Using GLLB-SC in GPAW 26.7.0, we calculate the minimum direct gap of 11 crystals that contain aluminium one by one until a value of 4.430 eV, within 0.200 eV, is found. All structures used here were relaxed beforehand with PBEsol.

As a guide, the known values of the mean atomic mass are listed below for each candidate.

| candidate | structure | mean atomic mass (u) |
|---|---|---|
| NbAlO4 | P-42_1m | 30.65 |
| Al3Ga5N8 | P1 | 33.85 |
| AlGaIn2P4 | Cm | 56.28 |
| Al2GaIn2P5 | Cm | 50.82 |
| Sc2AlGaO6 | R3 | 28.26 |
| Sc3AlN4 | C2/m | 27.23 |
| YAl2Ga4InN8 | Pm | 40.54 |
| AlTlO2 | Fd-3m | 65.84 |
| ScAlInN3 | P3m1 | 38.13 |
| Al3Tl3SbAs2P3 | P31m | 88.22 |
| AlGa2SbP2 | Imm2 | 58.36 |

For crystals that contain aluminium, earlier results indicate that the minimum direct gap is mostly smaller when the mean atomic mass is higher. The search makes use of this.

1. A first calculation for Al2GaIn2P5 yields 2.918 eV.
2. Because this is too low, the search moves to ScAlInN3, a crystal with a lower mean atomic mass of 38.13 u. Its result is 3.957 eV.
3. From the last two results, a linear estimate suggests a mean atomic mass of about 32.35 u. We therefore calculate Al3Ga5N8, whose mean atomic mass of 33.85 u is the closest left, and obtain 4.304 eV.

This crystal matches the target of 4.430 eV within the tolerance and is the one that was looked for.